Setting the in-plane stress of Cd4Te2SeS (Pm) by varying the biaxial strain in the (001) plane

At which biaxial strain in the (001) plane does the in-plane stress of Cd4Te2SeS (Pm) reach 1.831 GPa, within 0.200 GPa? Runs with PBEsol in the unnamed plane-wave code answer this. Runs are restricted to -3, -1.5, +1.5 and +3 %, and the search is confined to these settings.

Starting at +1.5 %, the result is 0.899 GPa. It is known that more stretching needs more tensile stress. Because the current value is too low, the next run used +3 % and obtained 1.879 GPa. Since the result is within the tolerance, the search ends.